# Screening crystals of space group P-6 by mean nearest-neighbour distance

I searched 9 crystals of space group P-6 for a mean nearest-neighbour distance of 2.436 Å, allowing 0.020 Å either way, calculating one candidate at a time with PBE in Quantum ESPRESSO 7.5. The mean atomic mass of each candidate was already known. I list it below.

| candidate | mean atomic mass (u) |
|---|---|
| Mg3Hg3As2P | 95 |
| Al2Ru3W3Si | 104 |
| La3Mg3GaTl2 | 108 |
| Pd6Si2Ge | 85 |
| Ti3Co3SiGe2 | 55 |
| HgW6SiSe6 | 129 |
| Ta2NbP3 | 91 |
| Pd4SiGe | 88 |
| Zr3Sn3N8 | 53 |

For crystals of space group P-6, the earlier data suggest a pattern: the mean atomic mass and the mean nearest-neighbour distance mostly rise together. So when I needed a larger mean nearest-neighbour distance, I looked at candidates with a higher mean atomic mass.

First I calculated Mg3Hg3As2P and got 2.799 Å. That is too high, so I moved to a crystal with a lower mean atomic mass: Zr3Sn3N8, at 53 u. It gave 2.061 Å. That is too low, so I moved to a crystal with a higher mean atomic mass: Pd6Si2Ge, at 85 u. It gave 2.501 Å. The result was above the target, so the next run was Ti3Co3SiGe2, with its lower mean atomic mass of 55 u. It gave 2.422 Å. That is the crystal I was looking for: Ti3Co3SiGe2, with 2.422 Å, found in four runs.